Among 12 crystals that contain silicon, find one with a net spin moment per atom of 0.31 μB to within 0.05 μB. Each candidate needs its own LAK calculation in VASP 6.6.1. The structures were relaxed beforehand with PBEsol. The table shows the density of states near the Fermi level for every candidate, taken from earlier calculations.

```
candidate    structure  DOS within 0.2 eV of the Fermi level (states/eV per atom)
MnCo2Si        Heusler                                                       0.26
Fe2Si         P6_3/mmc                                                       0.69
HfVSiC             R3m                                                       0.48
NdMn2Si2        I4/mmm                                                       0.60
MnFe2Si        Heusler                                                       0.92
Co3RuSi4            R3                                                       0.29
YMn2Si2         I4/mmm                                                       0.50
Hf2CoNi3Si4       C222                                                       0.39
ZrCoMoSi2        I-4m2                                                       0.63
Ti3Co3SiGe2      P-62m                                                       0.46
TiSiN           Pmn2_1                                                       0.20
MnRu2Si        Heusler                                                       0.52
```

We use a rule from earlier results for crystals that contain silicon. A higher density of states near the Fermi level usually comes with a larger net spin moment per atom. This guides the choice.

The first candidate is MnRu2Si. Its net spin moment per atom comes out at 0.77 μB. The result is above the target. We move to Hf2CoNi3Si4, with a lower density of states near the Fermi level of 0.39 states/eV per atom. Its result is 0.15 μB. Drawing a straight line through the last two results suggests a density of states near the Fermi level of about 0.42 states/eV per atom. Next is Ti3Co3SiGe2, which comes nearest with 0.46 states/eV per atom. It returns 0.35 μB. The search ends here. This crystal is the one.